The biaxial strain in the (10-10) plane at which CdAg2Sn (P3m1) reaches a target volume per atom

We searched for the biaxial strain in the (10-10) plane at which the volume per atom of CdAg2Sn (P3m1) equals 21.426 Å³ to within 0.020 Å³. All runs used PBE as implemented in VASP. Runs can be performed at -1.5, 0, +1.5 and +3 %, and at no other setting.

The starting point was +1.5 %, which gave 21.573 Å³. So far the result is too high. It is known that stretching a crystal usually gives it more volume. The search therefore moves to -1.5 %. There the value is 21.426 Å³. This lies within the tolerance of the target value. No further runs are needed.